**Picking one of the crystals that contain tellurium by its volume per atom**

Using PET-OMat-S in UPET, I went through 14 crystals that contain tellurium one at a time to find one with a volume per atom of 26.48 Å³, allowing 0.60 Å³. Here is the mean atomic mass for each candidate, which was known beforehand.

```
candidate     structure  mean atomic mass (u)
Zn2HgTe3           Imm2                 119.0
Rb6SbPTe8          Amm2                 105.4
Sn2Pb6Te5Se3       Amm2                 147.2
ZnCd4TeS4         I-4m2                  77.1
Zn2Pb2TeSe3        Fmm2                 113.7
HgPbTeS            P3m1                 141.9
Cd8TeSe4S3          R3m                  89.9
Ga2Sb2Te4SeS       Imm2                 100.4
SnPb3Te2Se2        C2/m                 144.2
MgPb5Te3Se3        P3m1                 140.0
MgCd3Te4           Cmmm                 109.0
Li2FeP2Te6         P312                  81.6
TeSe3              Cmmm                  91.1
PdPtTe4           P-3m1                 135.3
```

I relied on a trend seen in earlier results for crystals that contain tellurium: a higher mean atomic mass mostly came with a larger volume per atom.

The first candidate was MgPb5Te3Se3, and its volume per atom came out as 40.25 Å³.

That was too high, so I took a crystal with a lower mean atomic mass next: Li2FeP2Te6, with a mean atomic mass of 81.6 u. It gave 26.69 Å³.

That matched the target of 26.48 Å³ within the tolerance, which made this crystal the answer.